Here we search 15 crystals of three elements for an elastic constant C44 of 82.5 GPa. The tolerance is 5.0 GPa. We calculate one candidate after the other with PET-OMat-S in UPET. Here is the volume per atom of each candidate, as found in earlier calculations.

| candidate | structure | volume per atom (Å³) |
|---|---|---|
| BaEuSi4 | P-3m1 | 23.11 |
| Co4SiGe3 | R3 | 12.07 |
| Zr2FeNi3 | R-3m | 14.09 |
| Zr4CN3 | Pm-3m | 12.36 |
| Ta2NbMo3 | P4/mmm | 16.87 |
| BaTiGa4 | P6/mmm | 22.19 |
| CdHgS2 | R3m | 26.55 |
| CoRhAs | P-62m | 13.96 |
| Mg2TiO4 | spinel | 10.85 |
| MnAl2Fe | P4/mmm | 12.35 |
| Zn2TeSe | I-42d | 26.47 |
| TiGaRu2 | P4/mmm | 14.18 |
| Li4PCl | R-3m | 18.37 |
| HfPbO3 | cubic perovskite | 14.32 |
| HfV5N6 | P-6m2 | 9.10 |

To choose, we use what earlier results show for crystals of three elements. Those with a larger volume per atom mostly have a lower elastic constant C44.

1. First candidate: CdHgS2. Its elastic constant C44 is 14.9 GPa.
2. The result is too low. We move to a smaller volume per atom and take Ta2NbMo3 (16.87 Å³). It gives 41.4 GPa.
3. That is too low. So next we pick a crystal with a smaller volume per atom: Mg2TiO4, at 10.85 Å³. It gives 81.8 GPa.

So the search ends here, after three runs. This is the crystal we wanted.